For InAlN2 (P3m1), which biaxial strain in the (11-20) plane gives a strain normal to the plane of 0.764 %, within 0.100 %? We answer this with calculations in UPET, using PET-OMat-S. The choice of settings is limited to -2, -1, +1 and +2 %, and no further values can be calculated.

Starting at +1 %, we obtain −0.641 %.

The current value is too low. It is known that a crystal that is stretched in a plane usually gets thinner across it, so the appropriate next step is −2 %, for which the value is 1.586 %.

Drawing a straight line through the last two results, we expect the target at about −0.9 %. The nearest setting we can use is −1 %. It gives 0.731 %.

This is within the tolerance of the target, and the search is complete.